For PbSeO3 (P2_1/m), we want to find the biaxial strain in the (001) plane at which the in-plane stress comes to 1.7 GPa, within 0.2 GPa. We answer this with calculations using rVV10 in the unnamed code. Before we look for an answer, keep in mind that calculations can only be run at a fixed set of settings, namely -1.6, -0.8, +0.8 and +1.6 %.

To start, we run the calculation at -0.8 %. It gives -1.1 GPa. The value so far is too low. We know that more stretching needs more tensile stress, so the next setting should lie on the side this points to. We try +0.8 %, which gives 0.9 GPa. A linear estimate from the last two runs puts the target at about +1.44 %. The nearest setting we can use is +1.6 %, which gives 1.7 GPa. We have reached 1.7 GPa within the tolerance, and the search ends here.